Among 10 films with (11-20) faces that contain sulfur, one with an electron affinity of 2.92 eV (tolerance 0.08 eV) is sought. Candidates are calculated one by one using HSE06@PBE in GPAW 26.7.0. Relaxation of the structures had been done separately with PBEsol.

Starting point: band gap per candidate, from earlier calculations.

```
candidate,crystal structure,film,band gap (eV)
Cd2SeS(11-20),P3m1,8.4 Å,2.6
ZnHgS2(11-20),R3m,7.9 Å,2.4
ZnHgSeS(11-20),R3m,8.1 Å,2.1
MgCdTeS(11-20),P3m1,4.3 Å,3.5
MgZn2HgS4(11-20),P3m1,7.8 Å,3.0
Y2SO2(11-20),P-3m1,5.6 Å,3.3
Na3LiS4(11-20),P-6m2,6.5 Å,2.3
BaZrS3(11-20),P3m1,4.5 Å,3.8
GeS(11-20),R3m,11.3 Å,1.2
MgCd2S3(11-20),P3m1,8.2 Å,3.1
```

Earlier results for films with (11-20) faces that contain sulfur show that those with a larger band gap mostly have a smaller electron affinity. This guides the choice of candidates. The first candidate is ZnHgSeS(11-20). Its electron affinity comes out as 4.23 eV. Too high. Moving to a larger band gap, MgCd2S3(11-20) (3.1 eV) is calculated and yields 3.75 eV. The result is too high. BaZrS3(11-20), with a larger band gap (3.8 eV), follows and gives 2.23 eV. Linear estimate from the last two points: band gap about 3.5 eV. The closest remaining candidate is MgCdTeS(11-20), at 3.5 eV, which yields 3.15 eV. Result of four runs: the target of 2.92 eV was not reached. According to the data collected and the rule used to choose candidates, the wanted crystal should have its band gap between 3.5 eV and 3.8 eV. No untried candidate lies in that interval. The nearest value was 3.15 eV, for MgCdTeS(11-20).